To find out which pressure gives SiO2 (rutile) a lattice parameter a of 4.2242 Å, within 0.0030 Å, we carry out a series of PET-OMat-S calculations in UPET. Calculations are available only at the following settings: 0, 2, 4 and 8 GPa.

A first calculation at 0 GPa yields 4.2370 Å. With the result too high, we can rely on a simple physical fact: pressure usually shortens the lattice parameters. The setting that this suggests next is 2 GPa, and it gives 4.2233 Å. That is close enough to the target of 4.2242 Å, and the search stops. Exactly 4.2242 Å would correspond, by interpolation between the runs, to about 1.87 GPa.